The question here is at which thickness of a film with (101) faces the surface energy of WSi2 (I4/mmm) reaches 2.441 J/m², within 0.004 J/m². We answer it with PBEsol calculations in GPAW. The choice is limited to 5.9, 8.9, 11.9 and 14.8 Å. Runs at other settings are not possible.

We start at 5.9 Å and obtain 2.501 J/m². Because the first run already sat at the end of the range and came out too high, every remaining setting lies on one side of it. We therefore continued with 11.9 Å and obtained 2.433 J/m². The target lies between the results at 5.9 Å and 11.9 Å, so we try 8.9 Å, which lies between them. It gives 2.443 J/m². With this result inside the tolerance, the search is complete. It took three runs in total.